**Which biaxial strain in the (001) plane gives Cu3Sn (Pmmn) the wanted density**

We search for the biaxial strain in the (001) plane that brings the density of Cu3Sn (Pmmn) to 9.134 g/cm³, allowing 0.010 g/cm³, using PBEsol in VASP. The setting can take the values -2.4, -1.2, 0, +1.2 and +2.4 %, and runs at intermediate settings are not possible.

The first run, at 0 %, gives 9.268 g/cm³. So far the result is too high. It is known that stretching a crystal usually lowers its density. This points to +1.2 % as the next setting, which yields 9.194 g/cm³.

From the last two runs, a linear estimate gives +2.2 %. At +2.4 %, the closest available setting, the result is 9.130 g/cm³. That meets the target of 9.134 g/cm³ within the tolerance. The search ends after three runs.